Among 9 crystals of space group P1, one with a formation energy of −0.20 eV/atom ± 0.03 eV/atom is sought. Each candidate is calculated in turn, using rev-vdW-DF2 in VASP 6.6.1.

Volume per atom from earlier calculations, by candidate:

```
candidate   volume per atom (Å³)
In4Se3S                   26.012
Ge4Sn4SeS7                23.145
Si2Sb2TeS5                24.933
SnPb2O4                   18.154
Re2Se4Cl5                 26.913
HfW2MoSe8                 21.154
AlIn3Se4                  28.620
SiSbTe2S                  29.519
Re2Cl5O4                  21.827
```

Earlier results for crystals of space group P1 show that those with a larger volume per atom mostly have a higher formation energy. This guides the choice of candidates. Starting with Ge4Sn4SeS7, the calculation gives −0.48 eV/atom. That is too low. Next comes a crystal with a larger volume per atom: In4Se3S, at 26.012 Å³. It gives −0.51 eV/atom. For In4Se3S the result moved the wrong way. This shows that volume per atom alone does not determine the outcome. The search continues. To bring the value up, we take SiSbTe2S, which has a larger volume per atom (29.519 Å³). This gives −0.22 eV/atom. This crystal matches the target of −0.20 eV/atom. The search ends after three runs.